Our question is simple to state: what thickness of a film with (10-10) faces brings the minimum direct gap of MgS (wurtzite) to 3.31 eV, to within 0.03 eV? Calculations with PBEsol in FLEUR will tell us. Before these calculations, the crystal structures had been relaxed with a different method, r2SCAN. Runs are available at 3.5, 7, 10.5 and 13.9 Å and at no other settings.

To begin, we try 10.5 Å. The result is 3.19 eV. Since the value is too low and one run gives no direction, we probe at 3.5 Å. This gives 3.76 eV. With the target between the runs at 3.5 Å and 10.5 Å, the natural next step is 7 Å. There we obtain 3.30 eV. That result is close enough to 3.31 eV, and we can stop.